### Finding the strain along [0001] under uniaxial stress that gives Al5C3N (P6_3/mmc) a wanted minimum direct gap

Question: at what strain along [0001] under uniaxial stress is the minimum direct gap of Al5C3N (P6_3/mmc) equal to 2.097 eV, within 0.005 eV? Method: PBE+D3 calculations with SIESTA. The crystal structures were relaxed beforehand with another method, PBEsol. Only the settings -2, -1, 0, +1 and +2 % are available for runs.

Start with +1 %: the result is 2.115 eV. We are too high, and a single run says nothing about the direction. So we also run at +2 %, which gives 2.117 eV. That step went the wrong way, so we try 0 %, on the other side. It gives 2.099 eV. So the answer is 0 %, where the result is 2.099 eV. That took three runs.